I want to know at which biaxial strain in the (001) plane the band gap of C (diamond) comes to 6.1 eV, within 0.1 eV. To find out, I run SCC-DFTB calculations in DFTB+. For this question, I am limited to 0, +1.2, +2.4 and +3.6 %.

I start with a run at 0 % and obtain 6.9 eV. My first run used a setting at the end of the range, and its value came out too high. Only settings on one side remain, so I try +2.4 % next, which gives 5.9 eV. With the target caught between 0 % and +2.4 %, the next run is at +1.2 %, which gives 6.4 eV. Between the neighbouring settings +1.2 % and +2.4 % the result passes 6.1 eV, but neither of them comes within the tolerance. Of the two, +2.4 % is closer, giving 5.9 eV. If I draw a straight line between them, it meets the target at roughly +1.9 %.